## Tuning the lattice parameter a of CdSnP2 (R3m) by share of P replaced by Te

Using VASP 6.6.1 with PBEsol, we change the share of P replaced by Te for CdSnP2 (R3m) until its lattice parameter a lies within 0.0080 Å of 4.3329 Å. Only 0, 7.14, 12.5 and 25 % are available as settings for the runs.

The first run, at 0 %, gives 4.1668 Å. With the starting setting at one end of the range giving too low a value, all remaining candidates lie on one side. Running 7.14 % gives 4.2233 Å.

The linear estimate from the last two runs is about 21.0 %, so the next run is at 25 %, the closest available setting: 4.3305 Å. That meets the target 4.3329 Å within the tolerance. Search complete after three runs.